## Which pressure gives Al4Te2SeS (P3m1) the wanted lattice parameter a

Using r2SCAN+D4 in the unnamed code, I searched for the pressure at which Al4Te2SeS (P3m1) has a lattice parameter a of 3.811 Å, to within 0.008 Å. The available runs cover 0, 2, 4 and 8 GPa and nothing in between.

At 4 GPa the result is 3.793 Å.

With the value too low, I used what is known from physics: pressure usually shortens the lattice parameters. That pointed me to 2 GPa, and the run gave 3.832 Å.

The search ends without a match. The target, 3.811 Å, falls between the results for the neighbouring settings 2 GPa and 4 GPa, and neither of them is close enough. I list 4 GPa as the nearest, with 3.793 Å. Interpolating linearly between the two, I would expect the target at about 3.1 GPa.